# Tuning the density of Ba2HfTiO6 (P4/mmm) by biaxial strain in the (001) plane

At which biaxial strain in the (001) plane does the density of Ba2HfTiO6 (P4/mmm) reach 7.10 g/cm³, within 0.01 g/cm³? We answer this with PBE calculations in VASP 6.6.1. The calculations can be set up for the following settings and no others: -0.75, 0, +0.75 and +1.5 %.

At -0.75 %, the first calculation yields 7.17 g/cm³. It is known that stretching a crystal usually lowers its density. The value so far is too high, so the next run uses +0.75 %, with a result of 7.02 g/cm³. Fitting a straight line to the last two results puts the target near -0.05 %. The run at 0 %, the nearest setting, gives 7.10 g/cm³. This falls within the tolerance. The search is complete after three runs.